The runs below search 9 crystals of space group P-6m2 that contain tin for one whose elastic constant C33 is 239 GPa, allowing 7 GPa either way. Each run covers one candidate and uses PET-OMat-S in UPET 0.3.1.

For each candidate, the volume per atom is already known from previous calculations. These values are listed below.

```
candidate   volume per atom (Å³)
NiCuSn2                     18.3
Zr6GaSn                     21.6
InCu9Sn2                    15.5
LaCeAl2Sn2                  26.2
InCuSn2                     24.3
SrAlSn                      29.9
Cu2PdSn                     17.2
GaFe6Sn                     13.1
Cr4AlSnC2                   12.0
```

Among crystals of space group P-6m2 that contain tin, earlier results suggest that the elastic constant C33 mostly falls as the volume per atom rises. The search uses this to choose the next candidate.

The search starts with Zr6GaSn, whose elastic constant C33 turns out to be 166 GPa.

That is below the target. The next candidate therefore has a smaller volume per atom: InCu9Sn2, at 15.5 Å³, which gives 134 GPa.

InCu9Sn2 did not follow the rule of thumb: its result lies further from the target. The volume per atom is therefore not all that matters. The search goes on. To bring the result up, the search picks a crystal with a smaller volume per atom: Cr4AlSnC2 (12.0 Å³). It gives 254 GPa.

Drawing a straight line through the last two points gives a volume per atom of roughly 12.4 Å³ for the target, and the nearest remaining candidate, GaFe6Sn (13.1 Å³), yields 234 GPa.

This crystal fits the search, and no further candidates are needed.